### Screening crystals of space group Pm for a target band gap

The goal is a band gap of 1.190 eV, to within 0.100 eV, among 12 crystals of space group Pm. Candidates are calculated one after another with rSCAN in GPAW. Geometries come from an earlier relaxation with PBEsol. The table gives the known mean atomic mass of every candidate.

\begin{tabular}{lr}
\hline
candidate & mean atomic mass (u) \\
\hline
In4TeSeS2 & 91 \\
Zn3CdTe4 & 102 \\
Al4TeSeS2 & 47 \\
Al2GaInO6 & 33 \\
Ga3AlN4 & 37 \\
Ga3SbAs3P & 73 \\
AlGaInAs2P & 65 \\
ZrTiSi2 & 49 \\
LaScInBiO6 & 60 \\
Ga4TeSeS2 & 69 \\
ZrTaSi2 & 82 \\
LaScTiBiO6 & 54 \\
\hline
\end{tabular}

In earlier results for crystals of space group Pm, mean atomic masses and band gaps mostly move in opposite directions: a higher mean atomic mass, a smaller band gap. The selection follows this trend.

The calculation for ZrTaSi2, the first candidate, yields 0.000 eV. The result is below the target. We move to a lower mean atomic mass and take LaScInBiO6 (60 u), which gives 2.358 eV. The value exceeds the target, so the next candidate has a higher mean atomic mass. Ga3SbAs3P, at 73 u, gives 0.000 eV. The linear estimate is a mean atomic mass of about 66 u. Of the remaining candidates, AlGaInAs2P comes closest with 65 u, and it gives 1.171 eV. This crystal is the one sought, and the search ends here.